Runs with LDA in GPAW were made to find the pressure at which CsGaO2 (Fd-3m) had a density of 5.396 g/cm³, within 0.030 g/cm³. Runs were possible only at the following settings: 0, 5, 10 and 15 GPa.

At 10 GPa, the first run gave 5.585 g/cm³.

Because pressure raises the density, a result that was too high indicated which side to search next. The workflow ran 5 GPa and obtained 5.385 g/cm³.

This met the target: at 5 GPa the value was 5.385 g/cm³, after two runs in total.